To determine the biaxial strain in the (001) plane at which Te2C (Pbcn) attains a minimum direct gap of 1.37 eV, within 0.02 eV, a series of r2SCAN calculations was carried out in GPAW. The underlying structures are those obtained from an earlier relaxation with HSE06+D3. Calculations are available only at -2.4, -1.2, 0, +1.2 and +2.4 %, so the search is confined to these settings.

Starting at +1.2 %, the calculation gives 1.29 eV. Since the value falls short of the target and one run gives no indication of direction, the next calculation is placed at -1.2 %, yielding 1.12 eV. A straight line through the last two results reaches the target at about +2.3 %. The nearest available setting is +2.4 %, which gives 1.38 eV. That result falls within the tolerance, which brought the search to an end.